The aim here is to find the share of Si replaced by Ge at which the volume per atom of SiS2 (P3_221) equals 20.97 Å³ to within 0.08 Å³. The calculations use PBEsol as implemented in GPAW. Calculations are available only at 0, 33.3, 66.7 and 100 %.

Beginning at 100 %, the calculation returns 22.50 Å³.

A value that is too high at the extreme setting of the range leaves only one direction open. The search continued with 66.7 % and obtained 22.05 Å³.

This moved toward the target without reaching it. Continuing in the same direction to 33.3 % gives 21.53 Å³.

The result approached the target but did not reach it. A further step to 0 % gives 20.99 Å³.

With this result inside the tolerance, the search is complete.